## Finding a wanted volume per atom among crystals of four elements

Using SevenNet-l3i5 in SevenNet, the volume per atom is calculated for candidates from a set of 10 crystals of four elements, one after another, until one reaches 24.426 Å³ within 0.300 Å³. For all candidates, the mean atomic mass is available in advance, as shown below.

```
candidate     structure  mean atomic mass (u)
LaNbSn2O6         Fm-3m                 56.52
ZnGeSbP      I2_12_12_1                 72.69
HfTi3S4O4          Cmmm                 42.86
Li6SbAsO8            P2                 22.89
CaLiAlF6           P312                 20.89
SrCaMo2O8           I-4                 37.30
Nb2WCN2           P-6m2                 68.28
Li3Mg2In2Ni       P-4m2                 44.72
NaScZr2O6          Pmm2                 34.64
TaNbAg2O6            C2                 58.56
```

Among crystals of four elements, a higher mean atomic mass has mostly gone with a larger volume per atom in earlier results, and the search makes use of this.

Starting with TaNbAg2O6, the search obtains a volume per atom of 16.921 Å³. The result lies below the target, so the search turns to ZnGeSbP, whose mean atomic mass of 72.69 u is higher. Its calculated value is 24.493 Å³. This crystal meets the target of 24.426 Å³ within the tolerance, and the search ends after two runs.